On the biaxial strain in the (001) plane required for a given density of Al2Se2BrCl (Pmm2)

The aim is to find the biaxial strain in the (001) plane at which the density of Al2Se2BrCl (Pmm2) equals 4.08 g/cm³, within a tolerance of 0.01 g/cm³. The calculations use PET-MAD-S 1.6+D3(BJ) in UPET. The set of settings at which calculations were possible is limited to -2.4, -1.2, 0, +1.2 and +2.4 %.

The first calculation, at +2.4 %, gives 3.89 g/cm³. Given that the present result is too low, and given that stretching a crystal usually lowers its density, the appropriate next setting is +1.2 %. It gives 3.96 g/cm³. Drawing a straight line through the two most recent results suggests about -0.9 %. The run is therefore made at -1.2 %, the nearest available setting, and yields 4.08 g/cm³. With this result inside the tolerance, the search is complete after three runs.

All of the calculations mentioned in the preceding paragraphs are summarised below in chronological order.

| strain (%) | density (g/cm³) |
|---|---|
| 2.4 | 3.89 |
| 1.2 | 3.96 |
| -1.2 | 4.08 |